The question was at which biaxial strain in its plane the band gap of WS2 (single layer) would come to 1.80 eV, with a tolerance of 0.04 eV. Calculations with WC in FLEUR were used to answer it. Before these calculations, the structures were relaxed with PBEsol. The available settings were 0, +1, +2 and +4 %, and no runs were made at other values.

At 0 %, the first calculation gave 1.95 eV.

The first result, obtained at the end of the available range, was too high. Only one direction was left to search, and +2 % was tried next. It gave 1.53 eV.

The last two runs, joined by a straight line, pointed to about +0.7 %. The next run was therefore made at +1 %, the nearest available setting, and gave 1.79 eV.

This was within the tolerance, and the search ended there.